The task is to find the share of F replaced by Cl at which the lattice parameter c of InHF2 (P4/mmm) reaches 3.7418 Å, within 0.0020 Å. We answer it with PBE calculations in GPAW 26.7.0. Calculations are available only at 0, 25, 50, 75 and 100 %, so the answer has to be chosen from among these settings.

The search opens with a run at 100 %, which gives 3.7730 Å. We started at one end of the available settings, and the value there is too high. Only the settings on the opposite side can help, so the next run uses 75 % and yields 3.7429 Å. With this result inside the tolerance, the search is finished.